Using VASP 6.6.1 and PBE, we look for the share of Si replaced by Al at which the calculated lattice parameter a of Si3C (P-4m2) equals 3.381 Å, allowing a deviation of 0.006 Å. The set of possible settings is fixed: runs can be made at 0, 4.17, 8.33 and 16.67 %, but not at any other value.

As a starting point we take 4.17 %, and the result is 3.399 Å. That is above the target, but one point is not enough to know in which direction to move. A second run at 16.67 % gives 3.285 Å.

The target now lies between the results at 4.17 % and 16.67 %, so we try 8.33 %, which lies between them. It gives 3.383 Å. This meets the target of 3.381 Å within the tolerance, and the search is complete. Interpolated between the runs, the setting for exactly 3.381 Å comes out at around 8.50 %.